We searched 13 crystals that contain phosphorus for one with a mean nearest-neighbour distance of 2.69 Å, within 0.02 Å. Each candidate was calculated in turn with PBEsol in VASP 6.6.1. The table gives the mean atomic mass, known beforehand for all candidates.

```
candidate    structure  mean atomic mass (u)
Al3In2As3P2       Imm2                 59.73
ZnSi2GeP4          I-4                 39.76
CsMn2P2         I4/mmm                 60.95
In8As5P3           R3m                 86.63
Al7AsP6            R3m                 32.12
Lu4As3P          Pm-3m                119.45
In3Sb2P          I-4m2                103.16
AlIn2P3             Cm                 58.26
AlIn2B2P5          R3m                 43.31
Al3GaPN3            P1                 27.96
TaWMo2P4          Pmm2                 85.07
Ga4SbAsP2           Pm                 67.19
Al2In4Sb4PN      P-4m2                 87.11
```

For crystals that contain phosphorus, earlier results show that the mean nearest-neighbour distance is mostly larger where the mean atomic mass is higher. The search made use of this.

The first calculation, for Al2In4Sb4PN, gives 2.54 Å. To raise the result, we chose In3Sb2P, whose mean atomic mass is higher (103.16 u). This gives 2.70 Å. The result lies within the tolerance. This crystal is the one sought for a target of 2.69 Å, found after two runs.